Target for this search: a Young's modulus of 122 GPa, within 4 GPa, among 8 crystals of three elements. Candidates are calculated in turn with PET-OMat-S+D3(BJ) in UPET. Each candidate's mean nearest-neighbour distance, taken from earlier calculations, appears in the following table.

| candidate | mean nearest-neighbour distance (Å) |
|---|---|
| SnSO (P2_13) | 2.3071 |
| Sc4Te3S3 (Cm) | 2.6679 |
| ZnSnS3 (R-3) | 2.3335 |
| Hf5GeN8 (Pm) | 1.9994 |
| CaCdI4 (P2/m) | 3.0402 |
| Cd2TeS (P3m1) | 2.6145 |
| Sc4InN5 (Immm) | 2.2268 |
| ZnSnSe2 (R3m) | 2.5647 |

Guiding the choice is a rule from earlier results for crystals of three elements: as mean nearest-neighbour distance rises, Young's modulus mostly falls.

For the first candidate, Sc4Te3S3, the Young's modulus comes out at 57 GPa.

Since the result is too low, ZnSnSe2 is chosen next for its smaller mean nearest-neighbour distance of 2.5647 Å, and it gives 38 GPa.

That is further from the target than before, so the mean nearest-neighbour distance of ZnSnSe2 did not predict it well. The search continues. Since the result is too low, ZnSnS3 is chosen next for its smaller mean nearest-neighbour distance of 2.3335 Å, and it gives 47 GPa.

Too low. Next is Hf5GeN8, whose mean nearest-neighbour distance of 1.9994 Å is smaller, with a result of 124 GPa.

The search is complete after four runs, since this crystal meets the target.